**Which of the crystals that contain chromium has the desired density?**

Which of the 10 crystals that contain chromium has a density within 0.20 g/cm³ of 5.22 g/cm³? I calculated the candidates in turn with PBE, using the unnamed code. The mean atomic mass of each candidate is already known and is listed below.

\begin{tabular}{lrr}
\hline
candidate & structure & mean atomic mass (u) \\
\hline
Cr5Ru & F-43m & 60 \\
Cr2AlC & P4/mmm & 36 \\
Cr2MoSi6 & C222 & 41 \\
CrGaPd3 & cubic perovskite & 88 \\
TaCrS3 & cubic perovskite & 66 \\
Cr3PtC & Pm-3m & 73 \\
CrGa3 & Fm-3m & 65 \\
CrO2 & Pnma & 28 \\
CrMo2Ge6 & Fmmm & 76 \\
CrGe & rock salt & 62 \\
\hline
\end{tabular}

Among crystals that contain chromium, a higher mean atomic mass has generally gone together with a higher density in earlier results. The selection here is guided accordingly.

The first candidate is CrO2, with a calculated density of 4.38 g/cm³.

That is too low, so the next candidate should have a higher mean atomic mass: Cr2AlC (P4/mmm), at 36 u. It gave 4.60 g/cm³.

A linear estimate from the last two results points to a mean atomic mass near 59 u. The closest remaining candidate is Cr5Ru, at 60 u, which gives 8.17 g/cm³.

A linear estimate from the last two points places the target near a mean atomic mass of 40 u. The closest remaining candidate is Cr2MoSi6, at 41 u, which yielded 5.44 g/cm³.

After four runs, the search has not found a suitable crystal. The results and the guiding rule place the wanted mean atomic mass between 36 u and 41 u, yet no candidate left to try lies in that interval. The nearest value came from Cr2MoSi6, with 5.44 g/cm³.